For Mg2ZnCd4Se7 (R3m), the band gap depends on the strain along [0001] under uniaxial stress. The aim is to find the setting that gives 1.057 eV within a tolerance of 0.006 eV, and PBE calculations in SIESTA 5.4.2 are used for this. Prior to these calculations, each crystal structure was relaxed with PBEsol. Calculations can be carried out at the following settings only: 0, +1, +2 and +3 %.

A first run is made at 0 %, and a value of 1.128 eV is obtained.

At the first setting, which lies at one end of those available, the value is too high. It follows that the next candidate is +2 %. This run gives 1.054 eV.

The target of 1.057 eV is thus met within the tolerance, and the search is complete after two runs.

Interpolation between the calculated points places exactly 1.057 eV at roughly +1.92 %.